The task: find the share of V replaced by Cr at which V2Te3 (R-3) has a density of states near the Fermi level of 0.89 states/eV per atom, to within 0.03 states/eV per atom. We compute with PBE in VASP. Only 0, 25, 50, 75 and 100 % are available as settings for the runs.

The first run, at 25 %, gives 0.73 states/eV per atom.
Since the value is too low and the direction unknown, we add a run at 75 %. It returns 0.40 states/eV per atom.
The linear estimate from the last two runs points to about 1 %. We run at 0 %, the closest available setting, and obtain 0.88 states/eV per atom.
That is close enough to the target 0.89 states/eV per atom, and the search ends. It takes three runs in total.